## Selection of crystals of space group P-4m2 by elastic constant C33

The search looked for an elastic constant C33 of 288 GPa, within 9 GPa, among 10 crystals of space group P-4m2. Each candidate was calculated in turn in UPET at the PET-MAD-S 1.6 level. The mean nearest-neighbour distance of each candidate, known from earlier calculations, was as follows.

| candidate | mean nearest-neighbour distance (Å) |
|---|---|
| GaInP2 | 2.425 |
| GaAlN2 | 1.907 |
| Sr2CdSe2F2 | 2.567 |
| Zr2AlSb3 | 2.918 |
| Y3AgAs2Te2 | 2.813 |
| GaInSb2 | 2.717 |
| TiVC2 | 1.977 |
| GaInN2 | 2.016 |
| GaInAs2 | 2.520 |
| Al4As3P | 2.432 |

Earlier results for crystals of space group P-4m2 showed that those with a larger mean nearest-neighbour distance mostly had a lower elastic constant C33, and this guided the choice of candidates.

First, Y3AgAs2Te2 was taken, giving an elastic constant C33 of 26 GPa. The value lay below the target, so GaAlN2, with a smaller mean nearest-neighbour distance (1.907 Å), followed. It gave 291 GPa. The search ended here, since this was the crystal that had been sought.